**Adjustment of share of Sb replaced by P to reach a prescribed volume per atom for Ga3Sb2As (Cmc2_1)**

For Ga3Sb2As (Cmc2_1), the share of Sb replaced by P giving a volume per atom of 26.538 Å³ within 0.300 Å³ is located with MACE-MPA-0+D3(BJ) calculations in MACE. Only 0, 25, 50, 75 and 100 % are supported as settings for new runs.

The first run, at 50 %, gives 23.766 Å³.
The value is too low. To find which way to go, a run at 25 % is made, giving 25.228 Å³.
A straight line through the last two runs reaches the target at about 3 %. The nearest available setting is 0 %, which gives 26.657 Å³.
This result lies within the tolerance of the target value, so no further runs were made.